# On the biaxial strain in the (0001) plane required for a prescribed volume per atom of SiC (P6_3mc)

The question addressed here is at which biaxial strain in the (0001) plane the volume per atom of SiC (P6_3mc) reaches 10.359 Å³, within 0.020 Å³. It is answered by PBE calculations in VASP 6.6.1. Within the present scheme, calculations are possible exclusively at -0.8, 0, +0.8 and +1.6 %.

Starting at 0 %, the calculation returns 10.496 Å³.
The current value is too high. It is known that stretching a crystal usually gives it more volume. The search therefore moves to −0.8 %, which yields 10.345 Å³.
The target, 10.359 Å³, is thus reached within the tolerance after two runs.
The setting at which the value would be exactly 10.359 Å³ is estimated by interpolation as about −0.726 %.